# Screening crystals that contain yttrium for a set effective electron mass

Candidate by candidate, PBE calculations in VASP 6.6.1 test 10 crystals that contain yttrium for an effective electron mass within 0.01 mₑ of 0.40 mₑ. From earlier calculations, the band gap of each candidate is known. The values are as follows.

```
candidate  structure  band gap (eV)
YSc2GaN4       I-4m2           0.67
LuYV2O8        I-4m2           2.85
YAlGa4N6          Cm           2.00
YInO3            R32           2.52
Y2ScInN4        Cccm           0.81
LuYAl2O6      P4/mmm           2.96
Y3GaIn2N6       P4mm           0.39
YAl4GaN6        P3m1           2.40
LuYIn2O6       I-42m           1.85
YSc2In2N5       Cmcm           0.82
```

The search draws on a trend in earlier results for crystals that contain yttrium. Those with a larger band gap mostly show a larger effective electron mass.

The search starts with YAl4GaN6. Its effective electron mass is 0.29 mₑ.

Since the value lies below the target, we choose LuYV2O8 for its larger band gap, 2.85 eV. Its result is 1.19 mₑ.

The last two results, joined by a straight line, suggest a band gap of about 2.46 eV. Among those left, YInO3 (2.52 eV) fits best. Its result is 0.33 mₑ.

The search rule and the data collected over three runs agree on where to look: a band gap between 2.52 eV and 2.85 eV. The list of untried candidates, however, holds nothing in that interval, and the search ends there. Of all the crystals tested, YInO3 comes closest, with 0.33 mₑ.